Finding the strain along [0001] under uniaxial stress that gives SiGe5Sn2 (P3m1) its wanted density

For SiGe5Sn2 (P3m1), we search for the strain along [0001] under uniaxial stress that brings the density to 5.13 g/cm³, within 0.01 g/cm³. Each run uses PBEsol in GPAW 26.7.0. The available runs use 0, +0.75, +1.5 and +2.25 %, and nothing lies in between.

We start at 0 % and obtain 5.15 g/cm³.

So far the value is too high. We know that stretching a crystal usually lowers its density. This points to +0.75 % as the next setting, and it yields 5.12 g/cm³. The result falls within the tolerance, which completes the search.